## Finding a target ionisation energy among films with (110) faces

The goal is a crystal with an ionisation energy of 4.92 eV. A deviation of up to 0.10 eV is accepted. There are 13 films with (110) faces to choose from. We calculate them one by one with PBEsol in VASP. The table below gives the mean nearest-neighbour distance of every candidate. These values come from earlier calculations.

| candidate | crystal structure | film | mean nearest-neighbour distance (Å) |
|---|---|---|---|
| PdPtS2(110) | Pmm2 | 15.1 Å | 2.2777 |
| Sb2AsS2(110) | C2/m | 11.0 Å | 2.4950 |
| Mg3Zn2O5(110) | I4/mmm | 8.5 Å | 2.1009 |
| SrS(110) | – | 8 Å, Sr at the surface | 2.8638 |
| TiO2(110) | I4_1/amd | 5.3 Å | 1.8126 |
| AgI(110) | rock salt | 12.7 Å | 2.8772 |
| SnPb4Se5(110) | I4/mmm | 12.1 Å | 2.8649 |
| GaN(110) | zinc blende | 9.6 Å | 1.9031 |
| BiVO4(110) | I4_1/amd | 10.3 Å | 1.8073 |
| LiZn2CuP2(110) | – | 8 Å, Cu at the surface | 2.3779 |
| ZnSe(110) | zinc blende | 10.1 Å | 2.4040 |
| InAgS2(110) | I-42d | 4.1 Å | 2.4093 |
| AlAs(110) | zinc blende | 8.0 Å | 2.4376 |

The choice follows a trend seen in earlier results for films with (110) faces. Those with a larger mean nearest-neighbour distance mostly have a lower ionisation energy.

For ZnSe(110), the first candidate, the ionisation energy is 5.67 eV.

This lies above the target. We therefore try SrS(110), whose mean nearest-neighbour distance is larger, at 2.8638 Å. Its result is 4.21 eV.

A straight line through the last two results puts the target at a mean nearest-neighbour distance of about 2.6402 Å. Of the crystals left, Sb2AsS2(110) comes nearest, with 2.4950 Å. It gives 5.06 eV.

The search ended without a match. The results so far and the search rule place the wanted crystal at a mean nearest-neighbour distance between 2.4950 Å and 2.8638 Å. No untried candidate falls in that range. The closest result was that of Sb2AsS2(110), at 5.06 eV.